Which of 8 films that contain gallium reaches a band gap of 0.85 eV? A deviation of up to 0.04 eV is accepted. The candidates are calculated one after the other, using PBEsol in the unnamed code.

Input data: the mean nearest-neighbour distance of each candidate, from earlier calculations.

| candidate | crystal structure | film | mean nearest-neighbour distance (Å) |
|---|---|---|---|
| GaIn2P3(11-20) | P3m1 | 6.1 Å | 2.43 |
| Al4GaSbAs4(11-20) | R3m | 8.2 Å | 2.46 |
| GaIn(110) | CsCl type | 10.0 Å | 2.99 |
| Sc2GaN3(100) | Cmc2_1 | 10.7 Å | 2.00 |
| Ga3Pt2(0001) | P-3m1 | 5.3 Å | 2.58 |
| AlGaAsN(11-20) | P3m1 | 5.3 Å | 2.01 |
| YGaPt2(10-10) | P6_3/mmc | 11.3 Å | 2.63 |
| Al2Ga2SiO8(001) | C2/m | 22.4 Å | 1.78 |

Earlier results for films that contain gallium show a trend. Those with a larger mean nearest-neighbour distance mostly have a smaller band gap. This guides the choice of candidates. First, GaIn(110) is tried. Its band gap is 0.00 eV. The value lies below the target. So the next candidate should have a smaller mean nearest-neighbour distance. Al4GaSbAs4(11-20) is chosen, at 2.46 Å. Its result is 0.84 eV. The condition is fulfilled by this crystal. No further candidates are examined.